The aim is to find the pressure at which Ge2C (P3m1) has a lattice parameter c of 19.538 Å, within 0.020 Å. The runs were made with MACE-MPA-0 in MACE. Runs are possible at 0, 2, 4 and 6 GPa, and not at any setting in between.

A first run is made at 4 GPa. It gives 19.631 Å.

It is known that pressure usually shortens the lattice parameters. As the value obtained so far is too high, the search moves to 6 GPa, and the result there is 19.530 Å. This meets the target of 19.538 Å within the tolerance, and no further runs are needed.